### A crystal of required density, sought among crystals of space group P4_2/mmc

This entry seeks a crystal with a density of 3.96 g/cm³, within 0.20 g/cm³, among 9 crystals of space group P4_2/mmc. Each candidate is calculated in turn with SevenNet-l3i5, using SevenNet.

The following table gives the known mean atomic mass of every candidate.

| candidate | mean atomic mass (u) |
|---|---|
| BaSrZrHfO6 | 59.1 |
| TiH | 24.4 |
| BaSrHfTiO6 | 54.7 |
| ZrH | 46.1 |
| CoRu2Sn | 94.9 |
| ScCoTe | 77.2 |
| PtS | 113.6 |
| HoPtBi | 189.7 |
| CuO | 39.8 |

Earlier results for crystals of space group P4_2/mmc show that those with a higher mean atomic mass mostly have a higher density. This guides the choice of candidate.

1. For PtS, the first candidate, the density comes out at 9.86 g/cm³.
2. The value lies above the target, so TiH, whose mean atomic mass of 24.4 u is lower, is calculated next, giving 4.07 g/cm³.

That result is within the tolerance, and this crystal is therefore the one sought.